On the biaxial strain in the (0001) plane at which SiSnC2 (P3m1) attains a prescribed density

The question is at which biaxial strain in the (0001) plane the density of SiSnC2 (P3m1) reaches 5.154 g/cm³, to within 0.010 g/cm³. Calculations with GPAW 26.7.0 at the PBE level are used to answer it. Calculations are, however, available only at -1.6, -0.8, 0, +0.8 and +1.6 %, so the answer must be drawn from these settings alone.

We begin at 0 %, which gives 5.303 g/cm³. It is known that stretching a crystal usually lowers its density. As the result obtained so far is too high, the search moves accordingly to +1.6 %, where the value is 5.160 g/cm³. The target of 5.154 g/cm³ is thereby met to within the tolerance, and the search stops here.